Selecting from crystals that contain nitrogen by minimum optical phonon frequency

The task is to find a crystal with a minimum optical phonon frequency of 164.5 cm⁻¹, within 2.0 cm⁻¹, among 9 crystals that contain nitrogen. The minimum optical phonon frequency of each candidate is computed separately with PET-OMat-S+D3(BJ) in UPET 0.3.1. Values of bulk modulus for the candidates, known from earlier calculations, are given in the table.

```
candidate           bulk modulus (GPa)
AlGa3In4N8 (Pm)                  148.0
Sc2AlGaN4 (P4/mmm)               209.4
Ti3Si3N8 (R-3m)                  248.7
TaNbN2 (C2)                      348.4
Sc4InN5 (I4/mmm)                 195.9
Sc5GaN6 (P-6m2)                  165.0
GaB3P2N2 (Imm2)                   56.2
Al2GaP2N (I-4m2)                 106.1
Al4P3N (Amm2)                     96.9
```

For crystals that contain nitrogen, earlier results indicate that the minimum optical phonon frequency is mostly higher where the bulk modulus is higher. The choice of candidates follows this trend.

Start with Sc5GaN6. The result is 123.7 cm⁻¹.

This is too low, so a crystal with a higher bulk modulus is tried next: Ti3Si3N8, whose bulk modulus is 248.7 GPa. It gives 115.9 cm⁻¹.

The result for Ti3Si3N8 moved away from the target, against the rule of thumb. The bulk modulus is therefore not the only factor. The search continues. Since the value is too low, the next choice is TaNbN2, whose bulk modulus of 348.4 GPa is higher. It yields 165.4 cm⁻¹.

This crystal is the one sought, and the search ends.